Here we search for one setting. What strain along [010] under uniaxial stress brings the volume per atom of ScNbO4 (Cmmm) to 12.17 Å³? We accept any result within 0.03 Å³. The runs use Quantum ESPRESSO with PBE. The answer must come from the settings we can actually run. Those are -1.5, 0, +1.5 and +3 %, and only those.

Run one, at 0 %, gives 12.11 Å³.

We are too low at the moment. Recall that stretching a crystal usually gives it more volume. This points us to +3 %, which gives 12.40 Å³.

The runs at 0 % and +3 % sit on either side of the target. A setting between them is next: +1.5 %. It gives 12.25 Å³.

Neither 0 % nor +1.5 % works. They are neighbouring settings, and the target of 12.17 Å³ lies between their results, but outside the tolerance of each. The best we can offer is 0 %, with 12.11 Å³. A straight line between the two points crosses the target at about +0.6 %.